## Dependence of the uniaxial stress of Ni3Pt5Si6Ge2 (Pm) on strain along [100] under uniaxial stress

For Ni3Pt5Si6Ge2 (Pm), the strain along [100] under uniaxial stress is sought that gives a uniaxial stress of 2.39 GPa to within 0.30 GPa. Each setting is evaluated with PET-OMat-S in UPET. Runs can be carried out at -2.4, -1.2, +1.2 and +2.4 %, and at no other settings.

The first run, at +1.2 %, gives 1.18 GPa.

It is known that more stretching needs more tensile stress. With the current value too low, the search therefore continues at +2.4 %, where the result is 2.25 GPa.

This lies within the tolerance, and the search ends.